We search 12 crystals that contain gallium for one with a maximum zone-centre phonon frequency without LO shift of 753 cm⁻¹, within 20 cm⁻¹. Each candidate is calculated separately with MACE-MPA-0 in MACE.

Here is the mean nearest-neighbour distance of each candidate, taken from earlier calculations.

<table>
<tr><th>candidate</th><th>structure</th><th>mean nearest-neighbour distance (Å)</th></tr>
<tr><td>Ga2SbP</td><td>P3m1</td><td>2.462</td></tr>
<tr><td>LuAlGaN3</td><td>Imm2</td><td>2.085</td></tr>
<tr><td>AlGa3Au4O8</td><td>P-3m1</td><td>2.038</td></tr>
<tr><td>GaAgTeSe</td><td>P4mm</td><td>2.968</td></tr>
<tr><td>La2ScGaO6</td><td>Fm-3m</td><td>2.132</td></tr>
<tr><td>Sr3Ga2Se6</td><td>I4/mmm</td><td>2.657</td></tr>
<tr><td>AlGa2N3</td><td>P6_3mc</td><td>1.933</td></tr>
<tr><td>Sc2AlGaCd2O8</td><td>Pm</td><td>2.009</td></tr>
<tr><td>AlGa4P5</td><td>R3m</td><td>2.381</td></tr>
<tr><td>Ga4Sb2AsP</td><td>Cm</td><td>2.483</td></tr>
<tr><td>Al2Ga2SbP3</td><td>Pm</td><td>2.417</td></tr>
<tr><td>TaGaC2</td><td>R3m</td><td>2.030</td></tr>
</table>

In crystals that contain gallium, a lower maximum zone-centre phonon frequency without LO shift mostly goes with a larger mean nearest-neighbour distance, according to earlier results. This guides the search.

The search begins with TaGaC2. The result is 574 cm⁻¹.

Below target. AlGa2N3 has a smaller mean nearest-neighbour distance, 1.933 Å, and gives 762 cm⁻¹.

This crystal is the one we were looking for.